Searching crystals of space group P31m for a given volume per atom

The volume per atom is to be 26.8 Å³, within 0.6 Å³, for one of 11 crystals of space group P31m. Candidates are calculated singly with PBEsol, using VASP. The mean atomic mass, already known for each candidate, is listed below.

```
candidate    mean atomic mass (u)
Cd12TeSe2S9                    80
In6As5N                        90
GaIn5N6                        61
Zn6Te5Se                       92
Zn3Hg3TeSe5                   110
Cd5SnO6                        65
MgZn3Cd2O6                     45
Pb3SeS2                       127
Ga6AsN5                        47
Mg6SeS5                        32
FeCo3Ni3Pd2                    69
```

Earlier results for crystals of space group P31m show that those with a higher mean atomic mass mostly have a larger volume per atom. This guides the choice. Starting with Cd5SnO6, the calculated volume per atom is 16.5 Å³. Since the value falls short of the target, we choose a higher mean atomic mass: Zn3Hg3TeSe5 (110 u), which gives 26.5 Å³. This crystal therefore meets the requirement, which ends the search.